# A search through films with (110) faces that contain arsenic for a wanted value of electron affinity

Among 13 films with (110) faces that contain arsenic, one with an electron affinity of 4.062 eV, within 0.030 eV, is to be found. Candidates are calculated one by one with PBEsol in the unnamed plane-wave code. The table below lists the mean nearest-neighbour distance for each candidate, taken from earlier calculations.

```
candidate         crystal structure                     film  mean nearest-neighbour distance (Å)
In2AsN(110)                       –    9 Å, N at the surface                                 2.29
Cd2Ge2BiAs3(110)                  –   8 Å, Bi at the surface                                 2.50
In5As3P2(110)                     –   11 Å, P at the surface                                 2.58
In2SbAs(110)                      –   9 Å, Sb at the surface                                 2.65
Sr2ZnAsP(110)                Cmc2_1                    8.2 Å                                 2.57
InAs(110)               zinc blende                    8.6 Å                                 2.62
CdGeAs2(110)                  I-42d                   12.6 Å                                 2.47
AlAs(110)               zinc blende                   14.1 Å                                 2.44
Be5Sn5As4P6(110)                  –  10 Å, As at the surface                                 2.25
AlGaInAs3(110)               C222_1                   11.0 Å                                 2.53
BeSnAs2(110)                  I-42d                   15.8 Å                                 2.33
Ga5As2P3(110)                     –  10 Å, As at the surface                                 2.35
Al7As5P2(110)                     –   14 Å, P at the surface                                 2.41
```

Among films with (110) faces that contain arsenic, a larger mean nearest-neighbour distance mostly goes with a smaller electron affinity, according to earlier results. This helps us choose the next candidate.

For the first candidate, CdGeAs2(110), we obtain an electron affinity of 4.408 eV. We are above the target, so we move to AlGaInAs3(110), with a larger mean nearest-neighbour distance of 2.53 Å. Its result is 4.230 eV. From a straight line through the last two results we estimate a mean nearest-neighbour distance of 2.59 Å. The nearest candidate left is In5As3P2(110), with 2.58 Å, giving 4.369 eV. The result for In5As3P2(110) moved away from the target, against the rule of thumb. So the mean nearest-neighbour distance is not all that counts, and we continue. Since the value is too high, we look for a larger mean nearest-neighbour distance. InAs(110), at 2.62 Å, gives 4.076 eV. Since this crystal meets the target, the search is finished after four runs.